### Share of As replaced by P required for a given Debye temperature of AlInBiAs (R3m)

The aim is to find the share of As replaced by P at which AlInBiAs (R3m) has a Debye temperature of 241.8 K, within 0.9 K. The Debye temperature is calculated with r2SCAN+rVV10 in the unnamed code. Only the settings 0, 33.3, 66.7 and 100 % are accessible to the calculations.

The first run, at 0 %, gives 223.2 K.

The first run used the outermost setting and gave a value that is too low. Only settings on one side remain, so the next run uses 33.3 %. It gives 229.0 K.

The direction was right, the step too short. A run at 100 % gives 241.3 K.

That lies within the tolerance, so no further run is needed. Total: three runs.